The question is which of 8 crystals of space group I-42d reaches a band gap of 1.356 eV, within 0.040 eV. Each candidate is calculated in turn, with PW91 in SIESTA.

Earlier calculations give the mean nearest-neighbour distance of each candidate. The table lists them.

| candidate | mean nearest-neighbour distance (Å) |
|---|---|
| MgSiAs2 | 2.464 |
| AlAgS2 | 2.364 |
| AlAgTe2 | 2.708 |
| GaAgTe2 | 2.725 |
| MgSiN2 | 1.858 |
| AlCuTe2 | 2.636 |
| AlCuS2 | 2.304 |
| MgSiP2 | 2.354 |

Earlier data on crystals of space group I-42d: mean nearest-neighbour distance and band gap mostly move in opposite directions. So a larger mean nearest-neighbour distance points to a smaller band gap. This guides the selection.

The first candidate, AlCuTe2, gives 1.096 eV.

The last result is too low, so the search moves to a smaller mean nearest-neighbour distance. MgSiAs2 (2.464 Å) gives 1.334 eV.

This crystal meets the target. The search is complete.